Goal: find the pressure at which the mean nearest-neighbour distance of CoAg (R-3m) reaches 2.688 Å, within 0.002 Å. We run EAM calculations in LAMMPS. The setup allows runs at 0, 2, 4, 6 and 8 GPa and at no other settings.

First run at 0 GPa: 2.719 Å. We know that pressure usually brings the atoms closer together. With the value too high, the next setting is 2 GPa, and it returns 2.708 Å. The linear estimate from the last two runs points to 5.6 GPa. We run at 6 GPa, the closest setting we have, and get 2.687 Å. The value is close enough to 2.688 Å, so the search closes after three runs.